We look for the biaxial strain in the (100) plane that brings the maximum zone-centre phonon frequency without LO shift of MgZn3O4 (I-42m) to 521.95 cm⁻¹, allowing a deviation of 1.00 cm⁻¹. The runs are PBE calculations carried out in the unnamed code. Calculations are available only at -3, -1.5, 0, +1.5 and +3 %, so the answer has to be chosen from among these settings.

Starting at 0 %, the result is 515.42 cm⁻¹. This is too low, and with a single run it is not clear which way to go, so a second run is made at -3 %. It gives 530.97 cm⁻¹. Drawing a straight line through the last two results, we expect the target near -1.3 %. We therefore run at -1.5 %, the closest available setting, and obtain 522.34 cm⁻¹. The result agrees with 521.95 cm⁻¹ to within the tolerance, and no further runs are needed.